The question was which of 13 crystals that contain chlorine has an effective electron mass of 0.10 mₑ, within 0.02 mₑ. I calculated the effective electron mass one candidate at a time with r2SCAN+D4 in VASP 6.6.1.

Earlier calculations already give the band gap of every candidate, listed below.

<table>
<tr><th>candidate</th><th>structure</th><th>band gap (eV)</th></tr>
<tr><td>K4BrCl3</td><td>Im-3m</td><td>5.53</td></tr>
<tr><td>K4Br3Cl</td><td>Im-3m</td><td>5.02</td></tr>
<tr><td>BiSeCl</td><td>Pnma</td><td>1.97</td></tr>
<tr><td>K4ICl3</td><td>Pm-3m</td><td>5.25</td></tr>
<tr><td>Hg3Bi2S2Cl8</td><td>C2/m</td><td>3.37</td></tr>
<tr><td>Bi4Se3SCl4</td><td>Pm</td><td>2.02</td></tr>
<tr><td>BaClF</td><td>P4/nmm</td><td>5.94</td></tr>
<tr><td>Zn2NCl</td><td>P3m1</td><td>0.32</td></tr>
<tr><td>Ag2ICl</td><td>P4mm</td><td>1.81</td></tr>
<tr><td>Cu2ICl</td><td>P4mm</td><td>1.43</td></tr>
<tr><td>BiSCl</td><td>Pnma</td><td>2.18</td></tr>
<tr><td>Bi2SeSCl2</td><td>Pmc2_1</td><td>2.13</td></tr>
<tr><td>BiCl</td><td>C2/m</td><td>0.75</td></tr>
</table>

Among crystals that contain chlorine, a larger band gap has mostly gone with a larger effective electron mass in earlier results. That steered which candidate I picked next.

I started with Bi2SeSCl2, which gave 0.57 mₑ. To bring the value down, I chose BiCl, with a smaller band gap of 0.75 eV, and it gave 0.22 mₑ. Since the result was too high, I moved to a crystal with a smaller band gap, Zn2NCl (0.32 eV), and got 0.11 mₑ. This one fits, and the search ended after three runs.